The 14 crystals that contain calcium considered here are calculated one at a time with PET-OMat-S in UPET, until one gives an elastic constant C44 of 9 GPa within 2 GPa.

The mean nearest-neighbour distance of each candidate is known from earlier calculations and is listed below.

<table>
<tr><th>candidate</th><th>mean nearest-neighbour distance (Å)</th></tr>
<tr><td>Ca3Ag3Sb2P (P-6)</td><td>2.8733</td></tr>
<tr><td>Ca2Hg3Ge (R-3m)</td><td>3.1367</td></tr>
<tr><td>Ba3CaMn4O12 (P-3m1)</td><td>2.1157</td></tr>
<tr><td>CaTiCuH6 (F-43m)</td><td>1.8827</td></tr>
<tr><td>Ca6AsPN2 (P4/mmm)</td><td>2.5661</td></tr>
<tr><td>CsRbCa2Cl6 (P4/mmm)</td><td>2.9439</td></tr>
<tr><td>Ca2PBr (R-3m)</td><td>2.9338</td></tr>
<tr><td>Ba2Ca3As2O2 (I4/mmm)</td><td>2.7212</td></tr>
<tr><td>Ca2MgCdO4 (P3m1)</td><td>2.1820</td></tr>
<tr><td>CaBe3O4 (I-42m)</td><td>1.7527</td></tr>
<tr><td>Na4Ca2CS2 (P4/mmm)</td><td>2.6093</td></tr>
<tr><td>CaClF (P4/nmm)</td><td>2.5787</td></tr>
<tr><td>Ca4GeBr4 (P-43m)</td><td>2.9501</td></tr>
<tr><td>CaCoNiAs2 (I-4m2)</td><td>2.5103</td></tr>
</table>

Among crystals that contain calcium, a larger mean nearest-neighbour distance has mostly gone with a lower elastic constant C44 in earlier results, and the choice is guided by this.

The search begins with Ba2Ca3As2O2, which gives 20 GPa. The value lies above the target, so Ca4GeBr4, whose mean nearest-neighbour distance of 2.9501 Å is larger, is calculated next, giving 1 GPa. The straight line through the two most recent results meets the target at a mean nearest-neighbour distance of about 2.8537 Å. Nearest of the rest is Ca3Ag3Sb2P, at 2.8733 Å, with a result of 33 GPa. The result exceeds the target. The next candidate is therefore CsRbCa2Cl6, whose mean nearest-neighbour distance is larger at 2.9439 Å, and it yields 9 GPa. The result falls within the tolerance of the target, so this is the crystal being sought.